Which of 10 crystals of space group C2/m that contain tellurium has a maximum atomic spin moment of 2.9 μB, within 0.1 μB? The maximum atomic spin moment is calculated for one candidate at a time with PBEsol in VASP 6.6.1.

Earlier calculations give the volume per atom of each candidate:

```
candidate   volume per atom (Å³)
Sr2FeTeO6                 15.293
LiFeAgTe2                 25.123
Na2Cu2TeO6                12.405
VCr2Te4                   22.338
Cu2Ag2TeO6                13.783
VPt2Te2Se4                21.879
Fe3Te4                    19.293
MnCr2Te4                  22.545
MnPb4Te3S2                28.269
V2TeSe                    18.037
```

Earlier results for crystals of space group C2/m that contain tellurium show that those with a larger volume per atom mostly have a larger maximum atomic spin moment. This guides the choice.

The first candidate is MnCr2Te4, with a maximum atomic spin moment of 3.6 μB.

Since the value exceeds the target, we pick Fe3Te4, with a smaller volume per atom of 19.293 Å³. Its result is 2.1 μB.

Drawing a straight line through the last two points gives a volume per atom of about 21.027 Å³ for the target. VPt2Te2Se4, with 21.879 Å³, is the nearest remaining candidate and gives 1.5 μB.

The result for VPt2Te2Se4 moved away from the target, against the rule of thumb, so the volume per atom is not all that counts. The search continues. To raise the value, the next choice has a larger volume per atom: VCr2Te4, with 22.338 Å³, giving 2.9 μB.

This crystal is the one that was looked for, so the search ends after four runs.